Selection of a crystal from crystals that contain tin for a set band gap

The question addressed was which of 14 crystals that contain tin would have a band gap of 2.921 eV with a tolerance of 0.100 eV. Calculations with PBEsol in GPAW with local orbitals were performed on one candidate at a time. The calculations used structures that had previously been relaxed with r2SCAN. The following table gives the mean atomic mass of each candidate, which was known before the search began.

| candidate | mean atomic mass (u) |
|---|---|
| Si2GeSnC2 (P3m1) | 45.3 |
| SiGe3Sn2 (Imm2) | 80.6 |
| Cs2SnPbBr6 (Fm-3m) | 107.1 |
| Sn4Se7S (C2) | 88.3 |
| Si5Ge6Sn (Cm) | 57.9 |
| TiSnO3 (I4/m) | 42.9 |
| CdCu2SnTe4 (I-42m) | 108.6 |
| Ge5Sn7 (Cm) | 99.5 |
| SiGe2SnO8 (Imm2) | 35.0 |
| Si2SnCO8 (C2) | 26.2 |
| Sn4Se5S3 (Cm) | 80.5 |
| Li2MgSnSe4 (Pc) | 59.1 |
| SnO2 (Pbca) | 50.2 |
| Si2GeSnO8 (C2) | 31.3 |

Among crystals that contain tin, a higher mean atomic mass had been found mostly to go with a smaller band gap in earlier results. The search made use of this trend.

The search began with Ge5Sn7, which gave a band gap of 0.000 eV. Being too low, the result led to the choice of Si2SnCO8, a crystal with a lower mean atomic mass of 26.2 u, which yielded 2.962 eV. This crystal satisfied the requirement of 2.921 eV, and the search closed after two runs.